At which thickness of a film with (11-20) faces does the ionisation energy of AlP (wurtzite) come to 5.693 eV? The tolerance is 0.010 eV. To answer this, I ran PBE calculations in VASP. The set of possible settings is 3.9, 7.8, 11.7 and 15.5 Å, and no others can be run.

At 3.9 Å, the first run gives 5.976 eV. A value above the target at the end of the range leaves only one direction open. The run with 11.7 Å comes next and gives 5.762 eV. The last step was in the right direction. More of the same change is needed. The run at 15.5 Å gives 5.692 eV. The result matches 5.693 eV within the tolerance. So the search stops after three runs.